Locating the biaxial strain in the (001) plane at which ScS (rock salt) reached the desired volume per atom

We sought the biaxial strain in the (001) plane at which ScS (rock salt) had a volume per atom of 17.8 Å³, within 0.1 Å³, and answered the question with WC in SIESTA. No settings other than -1, 0, +1 and +2 % could be used for the runs.

The first run, at -1 %, gave 16.9 Å³. So far the result had been too low. It is known that stretching a crystal usually gives it more volume. The search therefore moved to 0 %, and this gave 17.2 Å³. A straight line through the two most recent runs met the target at roughly +2.0 %. Since +2 % was the nearest available setting, it was taken next. It gave 17.8 Å³. Since the value was within the tolerance, the search concluded, having required three runs in all.